Finding the pressure that gives ZrHfO4 (Cmmm) a wanted mean nearest-neighbour distance

The task: find the pressure at which ZrHfO4 (Cmmm) has a mean nearest-neighbour distance of 2.0465 Å, to within 0.0020 Å. Each run is an LDA calculation in Quantum ESPRESSO 7.5. Keep in mind that runs can be done at 0, 4, 8 and 12 GPa and nowhere in between.

The search begins at 0 GPa, which gives 2.0581 Å. The current value is too high. Since pressure usually brings the atoms closer together, we choose 4 GPa, and the result is 2.0461 Å. This is within the tolerance, so the search stops here. For exactly 2.0465 Å, interpolation between the runs gives about 3.87 GPa.